Finding a target defect formation energy among aluminium vacancies

Using PBEsol in Quantum ESPRESSO, we calculate the defect formation energy of 13 aluminium vacancies one by one until one reaches 8.7 eV, within 0.4 eV. For each candidate, the outward shift of the neighbours is already known from previous calculations:

```
candidate   crystal structure                                                               defect  mean outward shift of neighbours (Å)
LaYAl2O6                  R32                                         Al vacancy, cell of 39 atoms                                 0.121
Al4Ga2As5P                 Cm                           Al vacancy (site 4 of 4), cell of 35 atoms                                −0.187
Al3Pd2                  P-3m1                          Al vacancy (11-fold site), cell of 29 atoms                                −0.029
Al2AsP                  P-4m2                                         Al vacancy, cell of 31 atoms                                −0.140
AlGa2N3                  Imm2                                         Al vacancy, cell of 29 atoms                                 0.213
LiAl                     R-3m  Al vacancy, +2% biaxial strain in the (111) plane, cell of 31 atoms                                −0.218
Ti3Al5                   Pmmm                           Al vacancy (site 2 of 4), cell of 31 atoms                                −0.022
Al4CuRu                  R-3m                           Al vacancy (4-fold site), cell of 23 atoms                                −0.046
Sr3AlO                  Pm-3m                                         Al vacancy, cell of 39 atoms                                 0.080
Al3InN4                    Cm                           Al vacancy (site 1 of 3), cell of 31 atoms                                 0.243
Al3Ga2InN6                 Cm                           Al vacancy (site 1 of 3), cell of 35 atoms                                 0.225
Al4SbAs2P                  Pm                 Al vacancy (next to 3 As and 1 Sb), cell of 31 atoms                                −0.317
GaAlN2                   P3m1                           Al vacancy (site 2 of 2), cell of 31 atoms                                 0.205
```

Earlier data on aluminium vacancies show a tendency that helps here. Those with a larger outward shift of the neighbours mostly also have a higher defect formation energy, and the next candidate is chosen accordingly.

For the Al vacancy in Al4Ga2As5P, the first candidate, the calculated defect formation energy is 3.8 eV.

The result falls short, and the next choice is the Al vacancy in Sr3AlO, whose outward shift of the neighbours of 0.080 Å is larger. It yields 0.7 eV.

This is a step in the wrong direction. For the Al vacancy in Sr3AlO the outward shift of the neighbours did not predict the result well, which shows that other factors matter too. The search goes on. Since the result lies below the target, we turn to a crystal with a larger outward shift of the neighbours. This is the Al vacancy in Al3InN4, at 0.243 Å, and it gives 8.9 eV.

This crystal meets the target of 8.7 eV, and the search stops after three runs.